The biaxial strain in the (0001) plane at which the in-plane stress of AlGaIn2N4 (P3m1) reaches -1.4 GPa, within 0.3 GPa, was determined by calculations with PBEsol in Quantum ESPRESSO 7.5. No runs can be made at settings other than -1, -0.5, +0.5 and +1 %.

The search was started at -1 %, where -3.1 GPa was obtained.
The run so far gave a value that is too low, and more stretching needs more tensile stress. This points towards +0.5 %, which was run next and gave 1.5 GPa.
A linear estimate from the last two runs puts the target at about -0.45 %, so the nearest setting available, -0.5 %, was used next. It gave -1.5 GPa.
The tolerance is met by this value, so the search was concluded.